Candidates come from a set of 11 crystals that contain silicon, and rSCAN calculations in VASP give the minimum direct gap of each in turn until one reaches 1.8 eV, within 0.2 eV. Before these calculations, we relax all crystal structures with PBEsol. The mean atomic mass of each candidate is already known and appears in the table below.

\begin{tabular}{lrr}
\hline
candidate & structure & mean atomic mass (u) \\
\hline
Si2GeSn & R3m & 62 \\
Si3Ge & P-4m2 & 39 \\
Tl2SiSe3 & P-1 & 112 \\
Si3N4 & Fd-3m & 20 \\
HfSi3O8 & P2/m & 33 \\
BaSi2 & P4\_132 & 64 \\
Si2GeSnO8 & Imm2 & 31 \\
SiC & zinc blende & 20 \\
TiSi3C4 & P-4m2 & 23 \\
Si15Ge & Amm2 & 31 \\
Si7Ge & Amm2 & 34 \\
\hline
\end{tabular}

Among crystals that contain silicon, a higher mean atomic mass mostly goes with a smaller minimum direct gap, according to earlier results. The search uses this to choose among the candidates.

The first candidate is Si15Ge, with a minimum direct gap of 0.9 eV.

The result lies below the target. We move to a lower mean atomic mass and take Si3N4 (20 u), which yields 4.0 eV.

To bring the result down toward the target, we choose a higher mean atomic mass: TiSi3C4 with 23 u, giving 1.7 eV.

This meets the target of 1.8 eV, and the search stops after three runs.